We look for the strain along [110] under uniaxial stress that brings the volume per atom of CsTlCl3 (Fm-3m) to 33.524 Å³ (tolerance 0.008 Å³), calculating with PBEsol in Quantum ESPRESSO. The calculations can be run at -1, 0, +1 and +2 % and at no other settings.

The search begins at −1 %, with a result of 33.504 Å³.

Stretching a crystal usually gives it more volume. With the value so far too low, the search continues at 0 %, which yields 33.523 Å³. This is within the tolerance, so the search ends.